We want the pressure that brings the Fermi velocity of Nb (bcc) to 5.952 ×10⁵ m/s, to within 0.010 ×10⁵ m/s. Calculations with PW91 in FLEUR MaX-R8.1 are used to find it. We did not relax the structures with the same method: that step was done with PBEsol. Only the settings 0, 3, 6, 9 and 12 GPa can be used for runs.

The search begins with a run at 0 GPa, which gives 5.663 ×10⁵ m/s. The first run used the setting at one end of the available range, and its result was too low. That leaves only the settings on one side, so the workflow moves on to 3 GPa, which gives 5.742 ×10⁵ m/s. Drawing a straight line through the last two results, we expect the target near 11.0 GPa. We run the closest available setting, 12 GPa, and get 5.949 ×10⁵ m/s. Since this is close enough to 5.952 ×10⁵ m/s, within the tolerance, no further runs are needed. The search took three runs in total.